The question addressed here is at which pressure the volume per atom of MnAlFe2 (Heusler) comes to 11.089 Å³, allowing a deviation of 0.060 Å³. Calculations with PET-OMat-S, run in UPET, are used to answer it. The settings available for runs are 0, 3, 6 and 12 GPa, and each run uses exactly one of them.

A first calculation at 0 GPa returns 11.466 Å³. The result up to here was too high. Given that pressure lowers the volume per atom, the appropriate next setting was 6 GPa, and it gave 11.200 Å³. That step moved toward the target without reaching it. Going further in the same direction, the run at 12 GPa gives 10.892 Å³. No setting met the tolerance. 6 GPa and 12 GPa are neighbouring settings whose results lie on either side of the target of 11.089 Å³, but neither comes close enough. The closer of the two is 6 GPa, with 11.200 Å³, and a straight line between the two results reaches the target at about 8.2 GPa.